### The substitution energy of point defects in crystals that contain silicon: a search for a set value

We look for a substitution energy of 2.3 eV, within 0.2 eV, among 13 point defects in crystals that contain silicon. Each candidate is calculated separately. The method is r2SCAN+D3(BJ), the unnamed program. Earlier calculations give the distance to the site's neighbours of each candidate. The table below lists them.

```
candidate   crystal structure                      defect  mean distance to neighbours (Å)
Ta2Si                  I4/mcm  Hf-doped, cell of 24 atoms                             3.02
SiTe2               CdI2 type   I-doped, cell of 54 atoms                             2.99
ZnCdSi2As4                I-4  Hg-doped, cell of 64 atoms                             2.62
SiGeSn2O8                Imm2  In-doped, cell of 48 atoms                             2.09
SrSiO3       cubic perovskite   S-doped, cell of 40 atoms                             2.24
ZnAg2SiS4                  Pc  Se-doped, cell of 32 atoms                             2.50
Si3SnC4                 P-43m  Ga-doped, cell of 64 atoms                             2.01
CdSiP2                  I-42d  Ga-doped, cell of 32 atoms                             2.33
Si2GeN4                  Imma   C-doped, cell of 28 atoms                             1.94
Mg2SiSnO6                  R3  Al-doped, cell of 40 atoms                             1.92
SiSe2                    Ibam  Cu-doped, cell of 36 atoms                             2.32
SiS2                     Ibam  In-doped, cell of 48 atoms                             2.45
SiC                    P6_3mc  Ge-doped, cell of 48 atoms                             2.14
```

We choose the next candidate with a rule from earlier results. For point defects in crystals that contain silicon, the substitution energy is mostly lower when the distance to the site's neighbours is larger.

We begin with Cu-doped SiSe2 and obtain 3.1 eV.

This lies above the target. So we move to a larger distance to the site's neighbours. In-doped SiS2 has 2.45 Å and gives 2.2 eV.

That is close enough. In-doped SiS2 gives 2.2 eV, which matches the target of 2.3 eV.